To find the strain along [0001] under uniaxial stress that brings the mean nearest-neighbour distance of AlCuO2 (R-3m) to 1.8874 Å, within a tolerance of 0.0030 Å, a sequence of rigid-ion Morse calculations was run with LAMMPS 22 Jul 2025. Only the settings -2, -1, 0, +1 and +2 % are accessible to the calculations, which restricts the comparison to these points.

The opening run is made at 0 % and returns 1.8589 Å.

The result so far was too low, and since stretching a crystal usually moves its atoms apart, the next run used +2 %, which gave 1.8882 Å.

As this result falls within the tolerance around the target of 1.8874 Å, the search stopped at this point.

Between the calculated settings, exactly 1.8874 Å would correspond to roughly +1.95 %.